# Dependence of the transverse strain of Ti4C3 (R3m) on the strain along [0001] under uniaxial stress

Calculations with MACE-MPA-0, performed in MACE 0.3.16, are used to find the strain along [0001] under uniaxial stress at which Ti4C3 (R3m) has a transverse strain of -0.17 %, allowing a deviation of 0.02 %. Calculations are available only at the settings -2, -1, +1 and +2 %.

The first run, at -1 %, gives 0.14 %. At this stage the value was too high. It is known that a crystal that is stretched in one direction usually shrinks across it. The search therefore turned to +2 %, and the result was -0.24 %. A linear estimate from the last two results places the target near +1.4 %. The closest setting that can be used is +1 %, and it yields -0.13 %. Although the target of -0.17 % lies between the results for +1 % and +2 %, which are adjacent settings, neither result is within the tolerance. Of the two, +1 % comes closest, giving -0.13 %. Interpolating linearly between them, the target would be reached at about +1.4 %.